## Screening crystals of space group Cm by minimum direct gap

Our search covers 13 crystals of space group Cm. The target is a minimum direct gap of 2.17 eV with a tolerance of 0.10 eV. Each step is one calculation with r2SCAN in VASP. Before these calculations, each structure had been relaxed with PBEsol.

We start from what is known. The following table lists the mean atomic mass of each candidate.

```
candidate   mean atomic mass (u)
Mg3CdO4                    31.17
Al7GaN8                    23.17
Sc3InO6                    34.57
Zn5Se2S3                   58.10
Mg3ZnO4                    25.29
Ga2InN3                    49.38
Al7InN8                    25.98
YAl2InO6                   35.37
Mg3HgO4                    42.19
AlGaInSb3                  96.13
Sc4Al3N7                   25.63
Al3InAs3N                  54.32
Cs3Bi7Se12                127.69
```

For crystals of space group Cm, earlier results suggest a pattern. Where the mean atomic mass is higher, the minimum direct gap is mostly smaller. We let this guide the search.

1. The first candidate is Sc3InO6, which gives 4.35 eV.
2. Too high. To bring the value down, we move to a higher mean atomic mass. The next candidate is AlGaInSb3 with 96.13 u, and it gives 0.50 eV.
3. From the last two points, a straight line gives a mean atomic mass of about 69.43 u for the target. We pick Zn5Se2S3, whose mean atomic mass of 58.10 u is nearest, and obtain 2.16 eV.

That value is near enough to the target, and we stop here with this crystal.